For In4SbAsP2 (Pm), the aim is to find the share of In replaced by Al at which the maximum zone-centre vibration frequency comes to 399.7 cm⁻¹, within 6.0 cm⁻¹, using r2SCAN calculations in VASP. Only the settings 0, 25, 50, 75 and 100 % were available for the runs.

First, 75 % is tried, giving 421.9 cm⁻¹. One run does not reveal in which direction a lower value lies, so a second run is made at 100 %. The result is 422.7 cm⁻¹. The last step went the wrong way, so the next run is at 50 %, on the other side. It gives 403.6 cm⁻¹. This is within the tolerance, so the search ends here.